Identifying which of the crystals of three elements meets a set band gap

This search looked for a crystal among 8 crystals of three elements whose band gap was 2.36 eV to within 0.20 eV. Each candidate was calculated separately with PBEsol+U in FLEUR. The geometries had been relaxed with a different method, PBE, prior to these calculations.

For each candidate, the mean atomic mass was known beforehand:

```
candidate	structure	mean atomic mass (u)
AgSbS2	R3m	73.4
K3Mn2Cl7	I4/mmm	39.6
RbNiF3	cubic perovskite	40.2
KNiF3	cubic perovskite	31.0
RbMnF3	cubic perovskite	39.5
LuTaO4	R-3m	70.0
TaVO4	R-3m	49.3
CrAgS2	R3m	56.0
```

Among crystals of three elements, a higher mean atomic mass had mostly gone with a smaller band gap in earlier results, and the choice was guided by this.

The first calculation, for CrAgS2, gave 0.88 eV. The value was too low. The search moved to a lower mean atomic mass with RbNiF3 (40.2 u), which gave 4.95 eV. The last two results, joined by a straight line, suggested a mean atomic mass of about 50.3 u. The next run was therefore for TaVO4, at 49.3 u, and gave 1.97 eV. Outcome of the search: no match. Following the results and the rule used to choose candidates, the mean atomic mass of the wanted crystal was expected to lie between 40.2 u and 49.3 u. No untried candidate was in that window. The closest value, 1.97 eV, came from TaVO4.